Which of 11 crystals that contain zirconium has a minimum direct gap of 4.452 eV, within 0.100 eV? This is found by calculations with r2SCAN+rVV10 in the unnamed code, one candidate at a time.

The volume per atom of each candidate is known from earlier calculations. The values are listed below.

```json
[
  {"candidate": "ZrSnSe4 (P-3m1)", "volume per atom (Å³)": 25.975},
  {"candidate": "ZrO2 (P2_1/c)", "volume per atom (Å³)": 11.679},
  {"candidate": "ZrZnO3 (R-3)", "volume per atom (Å³)": 11.551},
  {"candidate": "Ca2ZrGeO6 (Amm2)", "volume per atom (Å³)": 12.674},
  {"candidate": "ZrTiS4 (P4/nbm)", "volume per atom (Å³)": 19.565},
  {"candidate": "ZrTiGe2O6 (I4mm)", "volume per atom (Å³)": 13.180},
  {"candidate": "Mg2ZrTiO6 (P4/mmm)", "volume per atom (Å³)": 12.260},
  {"candidate": "Ba4Zr5PbO15 (Cmmm)", "volume per atom (Å³)": 14.655},
  {"candidate": "ZrZnN2 (P3m1)", "volume per atom (Å³)": 12.193},
  {"candidate": "Y2ZrSiO7 (Cm)", "volume per atom (Å³)": 14.452},
  {"candidate": "ZrPbN2 (P3m1)", "volume per atom (Å³)": 19.893}
]
```

Earlier results for crystals that contain zirconium show that those with a larger volume per atom mostly have a smaller minimum direct gap. This is used to guide the choice.

The search begins with Ca2ZrGeO6. It gives 4.099 eV. Too low a value is found. Next comes ZrO2, whose volume per atom is smaller, at 11.679 Å³. The result is 4.205 eV. This is too low. So a crystal with a smaller volume per atom is taken next: ZrZnO3, with 11.551 Å³. It gives 4.490 eV. This crystal is accordingly the one looked for, and no further crystals are examined.